The aim of this part was to find the pressure at which the maximum zone-centre phonon frequency without LO shift of MgO (rock salt) reached 442.5 cm⁻¹, within 5.0 cm⁻¹. To answer this, calculations were run with PBEsol in VASP. Runs were possible only at the settings 0, 5, 10 and 20 GPa, so the calculations were limited to these values.

The search began at 5 GPa, with a result of 420.7 cm⁻¹. The value was below the target. Since one run could not show the direction, a second run was made at 10 GPa, which gave 445.7 cm⁻¹. This result was close enough to the target of 442.5 cm⁻¹, and the search was stopped after two runs. By interpolating between the runs, I estimated that exactly 442.5 cm⁻¹ would be reached at about 9.36 GPa.